### The strain along [110] under uniaxial stress at which ScRu (CsCl type) reaches a chosen transverse strain

For ScRu (CsCl type), the transverse strain is to be brought to −0.434 %, within 0.100 %, by choosing the strain along [110] under uniaxial stress. Calculations with PBE in CP2K at different settings settle the question. Here the available settings are -3, -1.5, +1.5 and +3 %, and results exist for no others.

At −3 %, the first run gives a value of 1.101 %. The result up to now is too high. It is known that a crystal that is stretched in one direction usually shrinks across it, so the setting should be changed in that sense, and we therefore try −1.5 %, obtaining 0.533 %. A straight line through the last two runs reaches the target at about +1.1 %. The nearest available setting is +1.5 %, which gives −0.497 %. The result agrees with −0.434 % to within the tolerance, and no further runs are needed.